Target: a volume per atom of 12.349 Å³ for Zr7HfN8 (C2/m), within 0.050 Å³, reached by adjusting the share of N replaced by C. Method: PBEsol, in Quantum ESPRESSO 7.5. We can perform runs at 0, 37.5, 62.5, 75 and 100 %, but at no other settings.

The first run, at 100 %, gives 12.656 Å³.
The value obtained at the extreme setting used first is too high. This leaves only the settings on one side to be examined, beginning with 62.5 %, for which the calculation gives 12.320 Å³.
With this the target of 12.349 Å³ is met within the tolerance, and the search is complete.